The question addressed here was at which pressure the density of Al3BN4 (Pm) would equal 3.367 g/cm³ to within 0.006 g/cm³. It was answered with PBE calculations in VASP 6.6.1. The grid of settings comprised 0, 2, 4, 6 and 8 GPa only.

The search began at 2 GPa, where the value was 3.280 g/cm³.
Because pressure raises the density, and the result up to that point was too low, 6 GPa was chosen next. It gave 3.338 g/cm³.
From the last two points, a linear estimate put the target at roughly 8.0 GPa. The closest setting, 8 GPa, was used next and gave 3.365 g/cm³.
The value was within the tolerance, and the search was complete after three runs.